### Matching a wanted mean nearest-neighbour distance within crystals that contain zinc

We seek a crystal among 12 crystals that contain zinc with a mean nearest-neighbour distance of 2.5468 Å, within 0.0300 Å. The mean nearest-neighbour distance is computed for one candidate at a time. The calculations use PET-OMAD-S in UPET. Below, each candidate appears with its known mean atomic mass.

```
candidate,structure,mean atomic mass (u)
ZnCu3,P-6m2,64.0
Zn7CdTeSe3S4,Pm,66.4
ZnSnAsN,R3m,68.3
Cs3ZnBr5,I4/mcm,96.0
Zn3SO2,Imm2,43.4
Mg2Zn2Te3S,Pm,74.3
Zn5Te2Se2S,R3m,77.2
ZnSe2C2,Pc,49.5
ZnCu4HgSi2Se8,C2,75.5
MgZnHgTe3,Imm2,112.2
ZnAu3,P-6m2,164.1
Zn3CdTe2SeS,Cm,84.3
```

We limit the rule to crystals that contain zinc. For these, earlier results show that a higher mean atomic mass mostly means a larger mean nearest-neighbour distance. The next candidate is chosen accordingly. The first candidate is ZnSe2C2. Its mean nearest-neighbour distance comes out as 1.8201 Å. The result lies below the target. So we move to a higher mean atomic mass. MgZnHgTe3, with 112.2 u, gives 2.7212 Å. The linear estimate from the last two results is a mean atomic mass of about 100.1 u. The closest remaining candidate is Cs3ZnBr5, with 96.0 u. Its result is 2.9286 Å. Cs3ZnBr5 did not behave as expected. Its value moved away from the target. The mean atomic mass alone does not decide the result. We continue. Because the last result is too high, ZnCu3 was taken next, as its mean atomic mass of 64.0 u is lower, and the calculation gives 2.5335 Å. This crystal fits. The search is complete after four runs.